For Co3Ir (Pmm2), the biaxial strain in the (001) plane is varied until the density equals 12.79 g/cm³ within 0.01 g/cm³. All runs use SevenNet-0 in SevenNet. The available settings are limited to 0, +1, +2 and +3 %.

The first run is made at 0 %. Result: 13.08 g/cm³.

The value so far is too high. Since stretching a crystal usually lowers its density, +2 % was run next. It gave 12.89 g/cm³.

A straight line through the last two runs reaches the target at about +3.1 %. The nearest available setting, +3 %, gives 12.79 g/cm³.

With this, the target of 12.79 g/cm³ is matched within the tolerance. The search ends here.